### Crystals that contain germanium: locating a target formation energy

Calculations with PET-OMAD-S in UPET, done one candidate at a time, are used to find which of 11 crystals that contain germanium has a formation energy of 0.5565 eV/atom within 0.0500 eV/atom. From earlier calculations, the mean nearest-neighbour distance of every candidate is already known:

| candidate | structure | mean nearest-neighbour distance (Å) |
|---|---|---|
| TiVGe2 | Pmm2 | 2.6161 |
| Ta3Si2Ge4 | C222 | 2.6001 |
| HfGeSnC | P3m1 | 2.2580 |
| Zr2Ti2SiGe | C2/m | 2.6376 |
| GeSn2C2 | R3m | 2.1514 |
| Si3Ge5Sn2 | Imm2 | 2.4388 |
| Si5Ge7P16 | P1 | 2.2829 |
| LaPd2Ge2 | I4/mmm | 2.6623 |
| TaNbGe | P3m1 | 2.6080 |
| W3Si5Ge | Fmm2 | 2.5923 |
| Ru2SiGe | Pmn2_1 | 2.4483 |

Within crystals that contain germanium, earlier results link a larger mean nearest-neighbour distance to a lower formation energy in most cases, which guides the choice of candidates.

The search opens with Ta3Si2Ge4, whose formation energy comes out as −0.3961 eV/atom. Since the result falls short of the target, HfGeSnC follows, its mean nearest-neighbour distance being smaller at 2.2580 Å. The result is 0.3976 eV/atom. Joining the two latest results by a straight line points to a mean nearest-neighbour distance of roughly 2.1895 Å. GeSn2C2, with 2.1514 Å, is nearest among those left and yields 0.5636 eV/atom. The search ends here, since this crystal meets the target of 0.5565 eV/atom.